This section asks which thickness of a film with (001) faces gives MnSe (rock salt) a maximum atomic spin moment of 4.178 μB, within 0.002 μB, and answers it with PBEsol calculations in VASP. Calculations can be done at 5.2, 7.9, 10.5 and 13.1 Å and at no other setting.

Starting at 10.5 Å, the result is 4.115 μB.

The value is too low. Since a single run does not show the direction, a second one follows at 7.9 Å and gives 4.173 μB.

Since the last step fell short, the next run goes further, to 5.2 Å, and gives 4.178 μB.

This is within the tolerance, and the search ends.